**A search over the biaxial strain in the (0001) plane for a desired minimum direct gap in WSeS (P6_3mc)**

This section seeks the biaxial strain in the (0001) plane for which WSeS (P6_3mc) attains a minimum direct gap of 2.543 eV, allowing a deviation of 0.030 eV. The minimum direct gap is calculated with HSE06@PBE using GPAW. Structural relaxation had been carried out beforehand with PBE+D3(BJ), and the resulting structures were used without further change. Runs were possible at -2, -1, 0, +1 and +2 % only, and the discussion below is confined to these settings.

A first run is made at 0 %, yielding 2.235 eV. The result is too low. Since one run alone does not indicate the direction in which to proceed, a further calculation follows at -1 %, which yields 2.398 eV. A straight line through the last two results reaches the target at about -1.9 %. The nearest available setting is -2 %, which gives 2.524 eV. This is sufficiently close to the target value of 2.543 eV, and the search ends here.